Using GPAW 26.7.0 and r2SCAN, we search for the share of Ge replaced by As at which Ge (diamond) reaches a density of states near the Fermi level of 0.02 states/eV per atom within 0.01 states/eV per atom. Calculations are available only at the following settings: 0, 3.12, 6.25 and 12.5 %.

A first calculation at 12.5 % returns 0.30 states/eV per atom. Here the first result is too high, and it came from an extreme setting. That leaves settings on one side only. Taking 3.12 % next, we obtain 0.18 states/eV per atom.

Continuing in the same direction to 0 % gives 0.02 states/eV per atom. Since this result is within the tolerance of the target, no further run is needed.